# Screening films with (010) faces by band gap

We want to find, among 13 films with (010) faces, one with a band gap of 5.23 eV give or take 0.20 eV. Each candidate is calculated in turn using the unnamed plane-wave code with r2SCAN+rVV10. Each candidate's mean nearest-neighbour distance is known from previous calculations and is listed below.

| candidate | crystal structure | film | mean nearest-neighbour distance (Å) |
|---|---|---|---|
| RuTeSe(010) | Pmn2_1 | 18.5 Å | 2.492 |
| HfO2(010) | Pnma | 4.9 Å | 2.004 |
| Pt2SiGe(010) | P2_1/m | 7.3 Å | 2.392 |
| PbO2(010) | Pbcn | 11.9 Å | 2.113 |
| NbAlO4(010) | Pbcn | 5.6 Å | 1.793 |
| Ni2PtIrSi4(010) | – | 12 Å, Pt at the surface | 2.316 |
| NbWMo2(010) | Cmm2 | 9.1 Å | 2.693 |
| LiInSe2(010) | Pna2_1 | 4.3 Å | 2.484 |
| HgP4(010) | P2_1/c | 13.0 Å | 2.257 |
| FeAsSe(010) | P2_1/c | 8.7 Å | 2.280 |
| CoNi2IrSi4(010) | – | 12 Å, Co at the surface | 2.276 |
| HfSnO4(010) | Cmmm | 13.8 Å | 2.013 |
| Mg2ZnO3(010) | Immm | 8.6 Å | 2.093 |

Earlier results for films with (010) faces show that those with a larger mean nearest-neighbour distance mostly have a smaller band gap. This guides which candidate to try next.

Our first calculation is for Mg2ZnO3(010), with a result of 3.10 eV. That is too low, so we move to a crystal with a smaller mean nearest-neighbour distance: HfO2(010), at 2.004 Å. It gives 5.10 eV. That matches 5.23 eV within the tolerance, so this crystal is the one, found after two runs.